Selecting from crystals of two elements by effective electron mass

Using WC in Quantum ESPRESSO, we calculate the effective electron mass of 9 crystals of two elements one by one until a value of 0.32 mₑ, within 0.02 mₑ, is found. Values of the minimum direct gap are already available for all candidates from earlier calculations and are summarized in the following table.

| candidate | minimum direct gap (eV) |
|---|---|
| Ba2S3 (I4_1md) | 1.44 |
| K3Sb (Fm-3m) | 0.88 |
| NaN3 (R-3m) | 4.45 |
| B6P (R-3m) | 2.42 |
| K3P (Fm-3m) | 1.07 |
| SrF2 (fluorite) | 7.07 |
| CdF2 (fluorite) | 3.34 |
| MgSe (zinc blende) | 2.49 |
| SiO2 (Ama2) | 5.75 |

The choice of the next candidate follows a tendency seen in earlier results for crystals of two elements, where a larger minimum direct gap mostly goes with a larger effective electron mass. We start with K3Sb, which gives 0.12 mₑ. Because this is too low, the search moves to Ba2S3, a crystal with a larger minimum direct gap of 1.44 eV. Its result is 0.64 mₑ. A straight line through the last two results puts the target at a minimum direct gap of about 1.10 eV. Of the crystals left, K3P comes nearest, with 1.07 eV, and gives 0.16 mₑ. For the wanted crystal, the guiding rule and the computed results point to a minimum direct gap in the range from 1.07 eV to 1.44 eV. None of the candidates not yet tried lies within that range, and so the search stops after the three runs. The nearest value we obtained was 0.16 mₑ, for K3P.